Goal: find, among 17 crystals of space group P-4m2, a crystal whose maximum zone-centre phonon frequency without LO shift is within 20.00 cm⁻¹ of 386.56 cm⁻¹. The maximum zone-centre phonon frequency without LO shift of each candidate is calculated separately with PBEsol in VASP 6.6.1. The table below lists the mean nearest-neighbour distance of every candidate, taken from earlier calculations.

```
candidate	mean nearest-neighbour distance (Å)
Na3Ag3I2O2	2.4523
TlCuTe2	2.6407
Co2BrN	1.9592
In2SbN	2.3756
CsKMgSe2	2.9773
NaLiHgTe2	2.8967
Pd2NCl	2.1121
BeSnS2	2.2829
NaCdCuTe2	2.8117
TiSnC2	2.0791
Zn4Te3Se	2.5676
BeCuS2	2.1246
Ti2Pt2SiGe	2.5378
AlGa3P4	2.3576
Hg2SeS	2.5847
ZrNbO4	2.0580
ZrSiC2	1.9947
```

Within crystals of space group P-4m2, earlier results link a larger mean nearest-neighbour distance to a lower maximum zone-centre phonon frequency without LO shift in most cases. Candidates are chosen with this in mind. We start with BeCuS2: 576.97 cm⁻¹. To bring the value down, Na3Ag3I2O2 is chosen for its larger mean nearest-neighbour distance of 2.4523 Å. It yields 395.55 cm⁻¹. This value matches the target of 386.56 cm⁻¹ within the tolerance, so the search ends with this crystal.